Finding the biaxial strain in the (0001) plane that gives InHg (R-3m) the wanted in-plane stress

For InHg (R-3m), we search for the biaxial strain in the (0001) plane that gives an in-plane stress of -0.8 GPa, within 0.1 GPa. Each run uses PET-OMAD-S in UPET 0.3.1. We pick the answer from -2.4, -1.2, +1.2 and +2.4 %, because those are the only settings we can run.

At +1.2 %, the first calculation yields 0.4 GPa. With the value too high, we turn to -2.4 %, because more stretching needs more tensile stress. This run gives -0.8 GPa. That is within the tolerance, so no further runs are needed.